Using PBEsol in Quantum ESPRESSO 7.5, we searched for the biaxial strain in the (0001) plane at which the mean nearest-neighbour distance of Pb4SeS3 (R-3m) came to 2.9372 Å, within 0.0010 Å. The only settings at which runs could be carried out were -3, -2, -1 and 0 %.

I started at 0 %, which gave 2.9632 Å.

At this point the value was too high. From physics, stretching a crystal usually moves its atoms apart. Following this, -1 % was run next and gave 2.9543 Å.

A straight line through the last two runs reached the target at about -2.9 %. The nearest available setting was -3 %, which gave 2.9377 Å.

Since this lay within the tolerance, no further runs were needed, and three runs had been made in total.

All the runs described above are listed in the table below, in the order in which they were carried out.

| strain (%) | mean nearest-neighbour distance (Å) |
|---|---|
| 0 | 2.9632 |
| -1 | 2.9543 |
| -3 | 2.9377 |